# Finding the strain along [0001] under uniaxial stress that gives Ga2PN (R3m) a target mean nearest-neighbour distance

The aim is to find the strain along [0001] under uniaxial stress at which Ga2PN (R3m) has a mean nearest-neighbour distance of 2.0882 Å (tolerance 0.0008 Å). Calculations were run with MACE-MPA-0 in MACE. The available settings are limited to -2.4, -1.6, -0.8 and 0 %.

Run 1 is at 0 % and gives 2.0940 Å. The value so far is too high. Since stretching a crystal usually moves its atoms apart, the next run used −1.6 %, which gave 2.0857 Å. From a linear estimate the target should lie at roughly −1.12 %. The run is made at −0.8 %, the closest available setting, and returns 2.0897 Å. Neither −1.6 % nor −0.8 % gives a result within the tolerance, although 2.0882 Å lies between them. Of the two, −0.8 % is nearer, with 2.0897 Å. A linear estimate between the two results puts the target at about −1.10 %.